### Screening films that contain arsenic for a given ionisation energy

Among 10 films that contain arsenic, I looked for one with an ionisation energy of 4.892 eV (within 0.020 eV), calculating candidates one by one with PBEsol in PySCF 2.15.1. These values refer to structures relaxed beforehand with PBE. The table below gives the band gap of the candidates, taken from earlier calculations.

```
candidate           crystal structure                     film  band gap (eV)
AlAs(110)                           –  12 Å, As at the surface            1.0
In3SbAsP(100)                       –   9 Å, As at the surface            0.5
AlIn4Sb3As2(11-20)                R3m                    4.5 Å            1.2
AlBSbAs(11-20)                    R3m                    7.8 Å            0.6
In6BiSb2AsP2(100)                   –   9 Å, Bi at the surface            0.2
Al5Sb2As3(110)                      –  10 Å, Sb at the surface            0.2
Al3SbAs2(110)                       –  12 Å, Sb at the surface            0.5
Al2SbAs(11-20)                    R3m                   10.6 Å            0.5
In2AsP(100)                    Pmn2_1                    4.3 Å            1.7
Al5SbAs3P(010)                   Imm2                    8.2 Å            0.7
```

As a guide, earlier results for films that contain arsenic suggest that a larger band gap usually goes with a higher ionisation energy, and candidates are chosen on that basis.

The calculation for AlAs(110), the first candidate, gives 5.205 eV. The value is too high. Moving to a smaller band gap, the next candidate was In3SbAsP(100), with 0.5 eV, and it gave 4.722 eV. Draw a straight line through the last two points. It reaches the target at a band gap of roughly 0.7 eV. Al5SbAs3P(010), at 0.7 eV, is the closest match left. It gives 4.884 eV. That matches the target of 4.892 eV, so this crystal is the one looked for.